For Ge4TeSeS2 (Pm), we search for the strain along [100] under uniaxial stress that gives a band gap of 0.64 eV, within 0.01 eV, using LDA as implemented in GPAW 26.7.0. The calculations start from structures relaxed with rev-vdW-DF2. We compute this quantity only at -2, -1, 0, +1 and +2 %.

Starting at +2 %, we obtain a value of 0.66 eV. Because the first run sits at an extreme setting and its value exceeds the target, every remaining candidate lies on one side. The next run uses +1 % and yields 0.64 eV. We reach the target at +1 %, where the calculation gives 0.64 eV.